## Choosing among crystals that contain germanium to match a set effective electron mass

The aim is to find a crystal among 14 crystals that contain germanium whose effective electron mass is 1.948 mₑ, accurate to 0.020 mₑ. Candidates are run one at a time with WC in GPAW. Before these calculations, all structures had been relaxed using PBEsol.

The band gap of each candidate is already known from earlier calculations and is listed below.

| candidate | band gap (eV) |
|---|---|
| GeSnO4 (P6_3) | 2.490 |
| Si2GeSnO8 (Cmm2) | 2.173 |
| ZrGeSn2O8 (Pm) | 1.404 |
| Si9Ge2Sn (Cm) | 0.313 |
| SiGeSn2O8 (Pmmm) | 1.035 |
| SiGeSn2O8 (Cmmm) | 1.399 |
| V4Co4SiGe3 (P-43m) | 0.620 |
| HfSiGePbO8 (Imm2) | 0.765 |
| Si4GeSnO12 (C222) | 3.630 |
| Zr3GeO8 (P2/m) | 2.302 |
| Li2WGeO6 (P4/m) | 1.651 |
| Si3Ge3N8 (C2) | 2.954 |
| Si3GeC4 (P3m1) | 1.901 |
| SiGeS4 (I-4) | 2.249 |

In earlier work on crystals that contain germanium, the effective electron mass has generally been larger where the band gap is larger, so we pick candidates with that in mind.

A first calculation, for Si3GeC4, yields an effective electron mass of 0.352 mₑ. The result is too low. Choosing a larger band gap, we take Si4GeSnO12, whose band gap is 3.630 eV, and get 1.955 mₑ. The result meets the target of 1.948 mₑ, so this is the crystal we wanted.